### Biaxial strain in the (110) plane as a means to set the in-plane stress of CsRbH2 (P4/mmm)

The question is at which biaxial strain in the (110) plane the in-plane stress of CsRbH2 (P4/mmm) reaches -0.496 GPa, within 0.100 GPa. Calculations with PBEsol+D3(BJ) in SIESTA 5.4.2 answer it. The calculations cover only the settings -2.4, -1.2, +1.2 and +2.4 %.

Starting at +1.2 %, the value is 0.458 GPa. So far the value is too high. It is known that more stretching needs more tensile stress. The search therefore moves to -2.4 %, which gives -1.104 GPa. A straight line through the last two runs reaches the target at about -1.0 %. The nearest setting available is -1.2 %. It gives -0.509 GPa. The result is close enough to the target. The search took three runs.